Finding the pressure that gives HgSe (zinc blende) a target lattice parameter a

We run ABINIT 10.8.3 with PBEsol at several values of the pressure until the lattice parameter a of HgSe (zinc blende) lies within 0.0040 Å of 6.0931 Å. We restrict the calculations to the settings 0, 0.5, 1 and 2 GPa, since the setup admits no others.

We begin with a run at 0 GPa. It gives 6.1307 Å.

The current value is too high. Since pressure usually shortens the lattice parameters, the search moves to 1 GPa, which gives 6.0940 Å. The result meets the target of 6.0931 Å within the tolerance, so the search stops here.